The aim here is to find the biaxial strain in the (0001) plane at which the volume per atom of LaCo5 (P6/mmm) reaches 14.542 Å³, within 0.030 Å³. The calculations use SevenNet-l3i5 in SevenNet 0.13.0. The settings available for the runs were -2, -1, 0, +1 and +2 %, and no others.

Our first run is at −2 %, and it comes out at 14.219 Å³. The value so far is too low. Since stretching a crystal usually gives it more volume, the next setting should lie on the side that corrects this, so we try 0 %, which gives 14.547 Å³. The result at 0 %, 14.547 Å³, is close enough to 14.542 Å³, and the search ends after two runs.